This section determines the strain along [1-100] under uniaxial stress that brings the volume per atom of Ga2SeS (P-6m2) to 22.93 Å³ within 0.01 Å³. The calculations use PBE+D3(BJ) in GPAW 26.7.0. The setting must come from the list -2.4, -1.6, -0.8 and 0 %, as these are the only values at which a run is possible.

The search opens with a run at 0 %. It yields 23.12 Å³.

The value so far is too high. Since stretching a crystal usually gives it more volume, the next run moves to -0.8 %, which gives 23.03 Å³.

A straight line through the two latest runs meets the target near -1.69 %. The closest setting on offer is -1.6 %. It returns 22.93 Å³.

This lies within the tolerance, and the search ends after three runs.